**Adjusting the pressure to reach a set mean nearest-neighbour distance in Zn4GaCdOs2 (R-3m)**

To establish the pressure that gives Zn4GaCdOs2 (R-3m) a mean nearest-neighbour distance of 2.57 Å (tolerance 0.01 Å), a series of PET-OMAD-S calculations was performed with UPET. Runs are available at 0, 4, 8 and 16 GPa and at no other settings.

The search started at 0 GPa, where the value obtained was 2.61 Å. The next setting, 4 GPa, was selected on physical grounds: the value so far was too high, and pressure usually brings the atoms closer together. This run gave 2.59 Å.

From a linear estimate through the last two runs, the target should be reached at roughly 8.0 GPa. At 8 GPa, the closest accessible setting, the value was 2.57 Å. With this value inside the tolerance, the search was concluded.